### The pressure at which WSi2 (I4/mmm) reaches a target Poisson's ratio

The aim is to find the pressure that brings the Poisson's ratio of WSi2 (I4/mmm) to 0.197 within 0.001. We calculate this with PET-OMAD-S in UPET 0.3.1. We compute this quantity only at 0, 2.5, 5 and 10 GPa.

Starting at 0 GPa, we obtain a value of 0.188.
Because the first run sits at an extreme setting and its value falls short of the target, every remaining candidate lies on one side. The next run uses 5 GPa and yields 0.197.
With this value inside the tolerance around the target of 0.197, the search concludes.